**Matching a target volume per atom within a set of crystals of three elements**

Among 12 crystals of three elements, the goal is a volume per atom of 13.793 Å³, within 0.600 Å³. Candidates are calculated individually with PET-OMAD-S using UPET.

The table below lists the mean atomic mass of each candidate, which is known in advance.

```
candidate  structure  mean atomic mass (u)
CaMg14W        P-6m2                    35
Ga2SbP            Cm                    73
ScGaN2      I4_1/amd                    36
Al4RuOs         C2/m                    67
Zn5Se3S2       I-4m2                    63
HfTiO4        Pmc2_1                    48
Au3BiTe4        C2/m                   164
GaSbAs2        P-4m2                    85
LiZn2Rh      Heusler                    60
ZnSnAs2        P-4m2                    83
Hf3Cu4Ge2      P-62m                   104
ZrTi2N3         Immm                    38
```

Earlier results show that, for crystals of three elements, those with a higher mean atomic mass mostly have a larger volume per atom. The choice of candidates follows this.

For the first calculation I took ZrTi2N3. The result is 10.185 Å³. Since the result is too low, I moved to a crystal with a higher mean atomic mass, namely LiZn2Rh (60 u), which gives 13.047 Å³. Fitting a straight line to the last two results suggests a mean atomic mass of about 66 u. Among the remaining candidates, Al4RuOs (67 u) is nearest, and it gives 13.722 Å³. With this result the crystal counts as a match for 13.793 Å³, and no further candidates need to be checked.